## Setting the mean nearest-neighbour distance of MgIn2O4 (spinel) through the pressure

At which pressure does the mean nearest-neighbour distance of MgIn2O4 (spinel) reach 2.04 Å, within 0.01 Å? Answered by PBEsol calculations in VASP 6.6.1. Choice of setting is restricted to 0, 5, 10 and 15 GPa.

First run at 0 GPa: 2.07 Å. Value too high. Because pressure usually brings the atoms closer together, the search moves to 5 GPa. Result: 2.05 Å. This is within tolerance, and the search ends after two runs.